Search over biaxial strain in the (110) plane for a prescribed minimum direct gap of ZrHf3O8 (P-4m2)

We sought the biaxial strain in the (110) plane at which the minimum direct gap of ZrHf3O8 (P-4m2) reaches 4.934 eV, within 0.007 eV, using r2SCAN calculations in VASP 6.6.1. The crystal structures had previously been relaxed with PBEsol. Runs are available at -3, -2, -1 and 0 % and at no other settings.

At −3 %, the calculated value is 4.729 eV.

Since the first run was made at an extreme setting and the value obtained was too low, the remaining settings all lie on one side. Of these, −1 % is the next, and it gives 4.932 eV. With the target of 4.934 eV now matched within the tolerance, the search ends after two runs.